Which of 9 crystals of space group C2 has a formation energy of -0.585 eV/atom, within 0.040 eV/atom? The formation energy is calculated with PBE in VASP, one candidate at a time. From earlier calculations, each candidate has a known volume per atom:

```
candidate    volume per atom (Å³)
PdPtF8                      13.65
Al3Ga2InSb6                 31.09
Zr2HfTiN4                   11.44
Hf3WSi2                     17.50
Mg10InTl                    23.15
Au2AsPO8                    15.93
V3Co3AsP                    12.31
Sn3TeSeS                    29.03
Mg3HgGe2Se8                 27.26
```

Guiding the choice is a trend from earlier results for crystals of space group C2: those with a larger volume per atom mostly have a higher formation energy. With Al3Ga2InSb6 as the starting point, the result is -0.150 eV/atom. With the value too high, Mg10InTl is tried next for its smaller volume per atom of 23.15 Å³. Result: -0.029 eV/atom. This time the rule fails: Mg10InTl moves away from the target, so more than volume per atom is at play. The search proceeds. Since the result exceeds the target, Au2AsPO8 follows, with a smaller volume per atom of 15.93 Å³, and yields -1.030 eV/atom. From the last two results, a straight line points to a volume per atom near 19.14 Å³. Running Hf3WSi2, at 17.50 Å³, gives -0.569 eV/atom. This crystal is the one sought, matching -0.585 eV/atom. The search ends after four runs.